Finding the strain along [0001] under uniaxial stress that gives Ti3V2Ge3 (P6_3/mcm) a set density

We want to find the strain along [0001] under uniaxial stress at which the density of Ti3V2Ge3 (P6_3/mcm) reaches 6.31 g/cm³, within 0.01 g/cm³. We answer this with calculations using r2SCAN in VASP. The runs are limited to -1.6, -0.8, 0, +0.8 and +1.6 %.

The first result, at −0.8 %, is 6.44 g/cm³. The result was too high, so the setting had to change. From physics, stretching a crystal usually lowers its density. This points to +0.8 %, which gave 6.36 g/cm³. A linear estimate from the last two runs gives about +1.80 %. The closest setting we have is +1.6 %. The run there gives 6.32 g/cm³. That is close enough to the target of 6.31 g/cm³. The search stops here.